Using the unnamed code and PBEsol, we look for the pressure at which the calculated basal-plane Drude plasma energy of YB2 (P6/mmm) equals 5.49 eV, allowing a deviation of 0.01 eV. The set of possible settings is fixed: runs can be made at 0, 3, 6 and 12 GPa, but not at any other value.

A first run at 12 GPa gives a value of 5.70 eV. Since the first run already sat at an end of the range and came out too high, the search can only move the other way. 6 GPa gives 5.59 eV. If we draw a straight line through the two most recent results, it meets the target near 0.5 GPa. We therefore run at 0 GPa, the closest setting we can use, and get 5.49 eV. Since the value now falls within the tolerance, no further runs are needed, and the search finishes after three runs.